For BaTiO3 (cubic perovskite), find the biaxial strain in the (111) plane that gives a density of 6.14 g/cm³, within 0.02 g/cm³. Method rSCAN, program VASP 6.6.1. Settings other than -1.2, 0, +1.2 and +2.4 % cannot be run.

First run at +1.2 %: 5.93 g/cm³. The value is too low. Since stretching a crystal usually lowers its density, the next setting is 0 %, which gives 6.04 g/cm³.

A straight line through the last two results points to about −1.1 %. −1.2 % is the nearest setting and gives 6.14 g/cm³. This is within tolerance, and the search ends after three runs.